The lattice parameter b of AlB3N4 (Imm2) should come to 13.22 Å, within 0.05 Å. I searched for the pressure that does this, using PET-OMat-S+D3(BJ) in UPET. Keep in mind that the settings are limited to 0, 0.5, 1, 1.5 and 2 GPa.

The first run, at 0 GPa, gave 13.68 Å. The value so far is too high. We know that pressure usually shortens the lattice parameters. So I tried 1 GPa next. It gives 13.20 Å. This lies within the tolerance of the target. The search took two runs.